### Screening films that contain carbon for a prescribed work function

Which of 13 films that contain carbon has a work function of 3.771 eV, within 0.080 eV? Candidates are calculated one at a time with LDA in SIESTA 5.4.2.

The table below gives the mean nearest-neighbour distance of each candidate. All values come from earlier calculations.

| candidate | crystal structure | film | mean nearest-neighbour distance (Å) |
|---|---|---|---|
| HfTaC2(110) | P4/mmm | 6.8 Å | 2.1899 |
| TaC(001) | rock salt | 17.9 Å | 2.1722 |
| Zr9Si4C2(100) | – | 11 Å, C at the surface | 2.3959 |
| Hf4CN(010) | Cmmm | 7.6 Å | 2.1934 |
| Ta2VCN2(010) | Amm2 | 4.5 Å | 1.9063 |
| Zr3CN2(010) | Immm | 9.3 Å | 2.1965 |
| NbVC(11-20) | P3m1 | 6.1 Å | 2.0015 |
| Ta2NbCN2(10-10) | – | 9 Å, C at the surface | 2.0419 |
| Si3C(11-20) | P3m1 | 10.1 Å | 1.9946 |
| NbC(110) | zinc blende | 8.6 Å | 2.0302 |
| Ti2C(11-20) | R-3m | 6.2 Å | 2.0274 |
| GeSn2C(11-20) | P3m1 | 5.9 Å | 2.1816 |
| SiC(10-10) | NiAs type | 12.4 Å | 1.9933 |

We rely on a trend found in earlier results for films that contain carbon. A larger mean nearest-neighbour distance there mostly comes with a smaller work function. This trend informs which candidate to try.

Candidate 1 is NbC(110). Its work function is 4.025 eV. The result is above the target. A larger mean nearest-neighbour distance is chosen next: Ta2NbCN2(10-10), with 2.0419 Å, which gives 4.703 eV. Ta2NbCN2(10-10) does not follow the rule of thumb, as its result moved away from the target. Other factors besides the mean nearest-neighbour distance play a role. Since the value is too high, TaC(001) is taken next for its larger mean nearest-neighbour distance of 2.1722 Å. The result is 3.813 eV. This value is within the tolerance. The search ends with this crystal, after three runs.